We determine the pressure at which the volume per atom of BaMoO3 (cubic perovskite) reaches 12.768 Å³ to within 0.020 Å³, using PBEsol calculations performed with VASP 6.6.1. In the present work, only the settings 0, 2, 4 and 6 GPa were accessible to calculation.

The first run, at 0 GPa, gives 12.909 Å³. The value obtained so far is too high. Since pressure lowers the volume per atom, the next run used 4 GPa, which gave 12.661 Å³. A linear estimate based on the last two runs places the target near 2.3 GPa. The closest available setting is 2 GPa, which yields 12.781 Å³. This value lies within the tolerance, and the search therefore ends after three runs.

A summary of all runs, arranged in the order in which they were made, is provided below.

| pressure (GPa) | volume per atom (Å³) |
|---|---|
| 0 | 12.909 |
| 4 | 12.661 |
| 2 | 12.781 |